# Finding the biaxial strain in the (001) plane that gives AlNi (CsCl type) its wanted c-axis product of resistivity and mean free path

Calculations with PBE in VASP tell us at which biaxial strain in the (001) plane the c-axis product of resistivity and mean free path of AlNi (CsCl type) equals 7.40 ×10⁻¹⁶ Ω m² within 0.03 ×10⁻¹⁶ Ω m². Only the settings -1.5, -0.75, +0.75 and +1.5 % are available for a run, and the search stays within them.

Starting at +1.5 %, we find 7.57 ×10⁻¹⁶ Ω m². The search starts at the end of the available range, but the value there is too high. As a result, every remaining candidate lies on one side, and +0.75 % comes next. It yields 7.51 ×10⁻¹⁶ Ω m². A straight line through the last two runs reaches the target at about -0.62 %. The nearest available setting is -0.75 %, and it gives 7.34 ×10⁻¹⁶ Ω m². Between -0.75 % and +0.75 %, which sit next to each other among the settings, the result crosses 7.40 ×10⁻¹⁶ Ω m². Neither value lies within the tolerance, so the search ends without a match. -0.75 % gives the nearest result, 7.34 ×10⁻¹⁶ Ω m². Interpolating linearly, the target falls at about -0.22 %.

All runs from the steps above appear in the table below, in the sequence in which they take place.

\begin{tabular}{lr}
\hline
strain (\%) & c-axis product of resistivity and mean free path (×10⁻¹⁶ Ω m²) \\
\hline
1.5 & 7.57 \\
0.75 & 7.51 \\
-0.75 & 7.34 \\
\hline
\end{tabular}